We look for the biaxial strain in the (0001) plane that brings the density of Cd3HgSe2S2 (P3m1) to 5.793 g/cm³, allowing a deviation of 0.009 g/cm³. Each run uses PBEsol in VASP. Calculations can only be carried out at the following settings: 0, +1, +2 and +3 %.

The search begins with a run at +1 %, which gives 5.853 g/cm³.

The value so far is too high. Since stretching a crystal usually lowers its density, the next setting to try is +3 %, which gives 5.734 g/cm³.

From a straight line through the two latest points, the target should be near +2.0 %. At +2 %, the nearest possible setting, we get 5.792 g/cm³.

That result is close enough to 5.793 g/cm³, and the search stops after three runs.